# Finding the thickness of a film with (11-20) faces that gives TaNbC2 (P-6m2) a chosen surface energy

Which thickness of a film with (11-20) faces gives TaNbC2 (P-6m2) a surface energy of 2.266 J/m², within 0.002 J/m²? Runs with PET-OMat-S in UPET 0.3.1 settle it. The available settings are 4.5, 6.1, 7.6 and 9.1 Å, and no others can be run.

A run at 4.5 Å yields 2.362 J/m². Starting at the extreme setting left a value that is too high. Every remaining setting lies on one side. The next run uses 6.1 Å and gives 2.272 J/m². The direction holds, so the next run continues to 9.1 Å. It gives 2.260 J/m². The target sits between the runs at 6.1 Å and 9.1 Å, so the next run is at 7.6 Å, with 2.267 J/m². This is within the tolerance of the target, so the search ends.